**Finding the biaxial strain in its plane that gives ZnCdCl4 (single layer) a chosen band gap**

The task is to find the biaxial strain in its plane at which the band gap of ZnCdCl4 (single layer) reaches 3.90 eV, within 0.01 eV. We answer this with PBE calculations in Quantum ESPRESSO. Runs are limited to 0, +1, +2 and +3 %, and no other setting can be chosen.

The search begins with a run at 0 %, which gives 4.01 eV. The first run used the setting at one end of the available range, and its result was too high. That leaves only the settings on one side, so the workflow moves on to +1 %, which gives 3.97 eV. A straight line through the last two runs reaches the target at about +2.8 %. The nearest setting available is +3 %, which gives 3.82 eV. From a straight line through the last two points, the target should lie near +1.9 %. The nearest setting we can use is +2 %, and it gives 3.90 eV. That is close enough to 3.90 eV to fall within the tolerance, and the search stops after four runs.